The question addressed here is what pressure gives BaHfTi2O6 (P4/mmm) a mean nearest-neighbour distance of 2.051 Å, within 0.002 Å. It is answered by a sequence of PBEsol calculations in VASP. Calculations are available only at the following settings: 0, 4, 8 and 16 GPa.

Starting at 0 GPa, the value obtained is 2.062 Å. So far the result is too high. It is known that pressure usually brings the atoms closer together. The search therefore moves to 8 GPa, which yields 2.039 Å. A straight line through the last two runs reaches the target at about 3.8 GPa. The nearest available setting is 4 GPa, which gives 2.050 Å. This lies within the tolerance around the target of 2.051 Å, and the search ends after three runs.